## Screening films that contain gallium for a given ionisation energy

We search 12 films that contain gallium for an ionisation energy of 5.21 eV, within 0.05 eV. Each candidate is calculated in turn with LDA in VASP 6.6.1. All structures were first relaxed with r2SCAN. The calculations here used those structures. The table below gives the band gap of every candidate. These values come from earlier calculations.

```
candidate          crystal structure    film  band gap (eV)
Ga3As2P(100)                   I-4m2  10.0 Å          0.720
Ga2In3As5(100)                  Imm2   8.4 Å          0.909
GaInBiAs(11-20)                  R3m  13.2 Å          0.235
Ga2SbAs(11-20)                  P3m1   8.3 Å          1.005
Al2Ga3Sb4As(100)                Imm2   8.6 Å          0.441
AlGa2Sb2As(11-20)               P3m1   8.5 Å          0.745
Ga5AsP3N(100)                   Imm2   7.5 Å          0.415
SrGaSiH(11-20)                  P3m1   4.2 Å          0.629
Al3GaO6(11-20)                   R-3   9.8 Å          3.378
AlGa3PN3(010)                     Cm   8.3 Å          1.189
GaCuO2(11-20)                   R-3m   8.9 Å          0.765
Al4GaAsP4(11-20)                 R3m   7.8 Å          1.257
```

Earlier work on films that contain gallium shows a trend. A larger band gap mostly comes with a higher ionisation energy. The next candidate is chosen with this in mind.

For GaInBiAs(11-20), the first candidate, the ionisation energy is 4.62 eV. Since the result is too low, Ga3As2P(100) comes next. Its band gap of 0.720 eV is larger. The calculation gives 5.19 eV. This meets the target of 5.21 eV, so the search ends here.